Picking a crystal by its Debye temperature from crystals of space group P4_2/mmc

Which of these 10 crystals of space group P4_2/mmc has a Debye temperature of 235 K, within 7 K? We calculate the Debye temperature for one candidate at a time, using r2SCAN in VASP 6.6.1.

Here is the mean atomic mass of each candidate, which is already known:

```
candidate  mean atomic mass (u)
PtSe                        137
CuO                          40
NiO                          37
PdO                          61
PtS                         114
NiS                          45
PdS                          69
PdSe                         93
SnSe                         99
AgO                          62
```

Earlier results for crystals of space group P4_2/mmc show that those with a higher mean atomic mass mostly have a lower Debye temperature. We use this to guide our choice.

The first candidate is PdSe, which gives 171 K.

That is too low, so next we try a crystal with a lower mean atomic mass: PdS, whose mean atomic mass is 69 u. It gives 238 K.

This is the one we were after, with the target of 235 K met, and the search ends after two runs.